### Search over pressure for a target Fermi velocity of YHF (half-Heusler)

For YHF (half-Heusler), the pressure is sought at which the Fermi velocity equals 4.44 ×10⁵ m/s to within 0.02 ×10⁵ m/s. The runs were made in VASP with PBE. For this question, results can be obtained at 0, 4, 8 and 12 GPa only.

A first run was made at 0 GPa, giving 4.29 ×10⁵ m/s. Since the first run, at an extreme setting, gave a value that was too low, the settings on one side only are left. The next run is made with 8 GPa, giving 4.55 ×10⁵ m/s. A straight line through the last two runs reaches the target at about 4.6 GPa. The nearest available setting, 4 GPa, was run next and gave 4.43 ×10⁵ m/s. As the target is reached within the tolerance, the search is stopped. Three runs were made in all.

A summary of all runs is given below, arranged in the order of their execution.

| pressure (GPa) | mean Fermi velocity (×10⁵ m/s) |
|---|---|
| 0 | 4.29 |
| 8 | 4.55 |
| 4 | 4.43 |